For Cd4SeS3 (Cm), the question is at which share of S replaced by Te the volume per atom reaches 26.906 Å³, within 0.400 Å³. Calculations with Stillinger-Weber in LAMMPS answer it one run at a time. Only the following settings can be computed: 0, 33.3, 66.7 and 100 %.

A first calculation at 0 % yields 25.526 Å³. The first run already used a setting at one end of the available range, and its result came out too low. That leaves only settings on one side to try, so the next run uses 66.7 %. It gives 29.921 Å³. A linear estimate from the last two runs puts the target near 21 %. The nearest setting we can use is 33.3 %, and it yields 27.660 Å³. The target of 26.906 Å³ lies between the results for 0 % and 33.3 %, two neighbouring settings, but neither of them comes within the tolerance. The closer of the two is 33.3 %, with 27.660 Å³. A straight line drawn between the two results would reach the target at about 22 %.

The table below lists every run described above, in the order in which it was carried out.

```
share replaced (%),volume per atom (Å³)
0,25.526
66.7,29.921
33.3,27.660
```